**Setting the share of Al replaced by In to reach a target Poisson's ratio in Al6SbAs3P2 (Cm)**

The aim was a Poisson's ratio of 0.275 for Al6SbAs3P2 (Cm), within 0.001, by varying the share of Al replaced by In. Calculations used PBE in the unnamed plane-wave code. Only 16.7, 66.7, 83.3 and 100 % are available as settings for the runs.

The first run, at 100 %, gives 0.283. Since the first run used an extreme setting and came out too high, the search could only continue in one direction. 83.3 % was next and gave 0.278. A straight line through the last two runs points to about 73 %. The run at 66.7 %, the nearest setting, gives 0.275. This is within the tolerance, and the search ends.

All runs described above are collected in the following table, in order.

```
share replaced (%)  Poisson's ratio
100                           0.283
83.3                          0.278
66.7                          0.275
```